For 12 crystals of space group P6_3mc, the bulk modulus is computed one by one with SevenNet-l3i5+D3(BJ) using SevenNet, until a value of 34.9 GPa within 5.0 GPa is found.

Values of the mean nearest-neighbour distance are available for all candidates from earlier calculations. They are set out in the following table.

```
candidate  mean nearest-neighbour distance (Å)
HfS2                                     2.537
Ga2InN3                                  1.980
Ga2InAs3                                 2.502
SiC                                      1.880
In2TeSe                                  2.761
GaInS2                                   2.435
ZnS                                      2.330
MgHgSe2                                  2.606
MgS                                      2.437
Ga2InP3                                  2.395
Ga2InSb3                                 2.679
HgCdSe2                                  2.663
```

In earlier results for crystals of space group P6_3mc, the mean nearest-neighbour distance and the bulk modulus mostly change in opposite directions: a larger mean nearest-neighbour distance is accompanied by a lower bulk modulus. The choice of candidates follows this trend. The search is begun with Ga2InN3, for which 155.4 GPa is obtained. As the value lies above the target, Ga2InAs3 is selected, having a larger mean nearest-neighbour distance of 2.502 Å. It gives 56.2 GPa. A straight line through the last two results puts the target at a mean nearest-neighbour distance of about 2.614 Å. Of the candidates left, MgHgSe2 comes nearest, at 2.606 Å. It gives 45.3 GPa. A straight line through the last two results puts the target at a mean nearest-neighbour distance of about 2.705 Å. Of the remaining candidates, Ga2InSb3 comes nearest (2.679 Å) and gives 38.0 GPa. The crystal looked for is thus identified, its result matching the target of 34.9 GPa.